**Selecting among crystals of space group Imm2 by volume per atom**

Target: a volume per atom of 26.27 Å³, within 0.50 Å³, among 14 crystals of space group Imm2. Each candidate is calculated with PBEsol in VASP, one after the other.

Each candidate's mean atomic mass is available in advance and appears in the table below.

```
candidate	mean atomic mass (u)
Si4GeSnC4	35.17
AlIn4As5	86.09
Ca6SiGeO2	37.32
AlGa2N3	34.74
B3SbP2	36.02
InSb	118.29
CdHg2TeSe2	133.19
Si4Ge5Pb	68.27
SrEuSi3Ge	66.08
BaSr3Ni4O8	47.68
GaB2P3	30.71
ZnCd2Se3	87.85
TaAg2W	145.13
NbV2WSe8	84.20
```

Among crystals of space group Imm2, a higher mean atomic mass mostly goes with a larger volume per atom, according to earlier results. This guides the choice of candidates. For SrEuSi3Ge, the first candidate, the result is 21.52 Å³. To raise the result, the search moves to a higher mean atomic mass, choosing ZnCd2Se3 (87.85 u). Its result is 26.14 Å³. This crystal is the one that was looked for, and the search ends after two runs.